### A search over the biaxial strain in the (100) plane for a desired mean nearest-neighbour distance in NbAl5AgW2 (Fmm2)

At which biaxial strain in the (100) plane does the mean nearest-neighbour distance of NbAl5AgW2 (Fmm2) come to 2.621 Å, within a tolerance of 0.001 Å? Calculations with r2SCAN, carried out in GPAW, are used to answer this. Runs were possible at -1, -0.5, 0, +0.5 and +1 % only, and the discussion below is confined to these settings.

Beginning at +0.5 %, the first run returns 2.631 Å.
At −0.5 %, the calculation gives 2.623 Å. This setting was selected because the preceding value was too high and because stretching a crystal usually moves its atoms apart.
Since the direction was correct but the step too small, the search proceeds further, to −1 %, where the value is 2.621 Å.
As this value is within the tolerance of the target, the search is concluded, having required three runs in total.